## Searching among crystals of space group P6/mmm for a target volume per atom

We have 11 crystals of space group P6/mmm and want one with a volume per atom of 24.47 Å³, give or take 0.60 Å³. The volume per atom is calculated with PBE, using the unnamed code, for one crystal at a time.

We do know one thing in advance: the mean atomic mass of each candidate, listed below.

| candidate | mean atomic mass (u) |
|---|---|
| SbTe2I | 126 |
| GaAs3 | 74 |
| CdTeO4 | 51 |
| NbFe2N3 | 41 |
| YN | 51 |
| MgB3 | 14 |
| FeGe | 64 |
| CdS5 | 45 |
| Ti2SiSe2 | 56 |
| LaSc2F | 62 |
| TiAl | 37 |

Earlier results for crystals of space group P6/mmm show that those with a higher mean atomic mass mostly have a larger volume per atom. We use this to guide the choice.

1. Our first calculation is for Ti2SiSe2, with a result of 27.72 Å³.
2. The result is above the target, so the next candidate should have a lower mean atomic mass. We take CdS5, whose mean atomic mass is 45 u, and get 24.79 Å³.

This crystal is the one we were looking for, since its result lies within the tolerance of the target.